# Finding the strain along [1-100] under uniaxial stress that gives CoNi2RuSi8 (R-3m) a chosen mean nearest-neighbour distance

For CoNi2RuSi8 (R-3m), I searched for the strain along [1-100] under uniaxial stress that gives a mean nearest-neighbour distance of 2.323 Å within 0.001 Å, using calculations with PBEsol in the unnamed code. Only -3, -2, -1 and 0 % could be used as settings in my runs.

My first run, at -2 %, gave 2.312 Å.

Because stretching a crystal usually moves its atoms apart, and my value was too low, I tried -1 % next and obtained 2.317 Å.

A linear estimate from the last two runs put the target at about +0.2 %. I could not use that value exactly, so I ran 0 % instead and obtained 2.323 Å.

Since this lies within the tolerance, I took it as the final result and stopped.